This section describes a search among 12 crystals that contain aluminium for an effective hole mass of 0.595 mₑ, within a tolerance of 0.020 mₑ. Each candidate was calculated in turn with LDA as implemented in CP2K.

Below, the candidates are listed together with their minimum direct gap from earlier calculations.

\begin{tabular}{lr}
\hline
candidate & minimum direct gap (eV) \\
\hline
ScAl2InN4 (P3m1) & 1.7 \\
AlGa3P4 (R3m) & 1.7 \\
AlP (zinc blende) & 3.2 \\
Sc3AlInN5 (R3m) & 1.5 \\
YAl2Ga2InSb6 (Cm) & 0.4 \\
AlIn3N4 (Pc) & 0.5 \\
AlGaInAs3 (Imm2) & 0.5 \\
Al2GaB2As5 (Imm2) & 0.3 \\
AlGa6Sb7 (Imm2) & 0.3 \\
YAlN2 (P4/mmm) & 0.7 \\
Al4Sb3As (P3m1) & 0.4 \\
InAlN2 (Pca2\_1) & 1.7 \\
\hline
\end{tabular}

The choice is guided by earlier results for crystals that contain aluminium: those with a larger minimum direct gap mostly also have a larger effective hole mass.

The search begins with YAlN2. Its effective hole mass is 0.249 mₑ. Since the result is too low, we moved to a larger minimum direct gap and calculated ScAl2InN4 (1.7 eV), obtaining 0.592 mₑ. The search is complete: this is the crystal being looked for.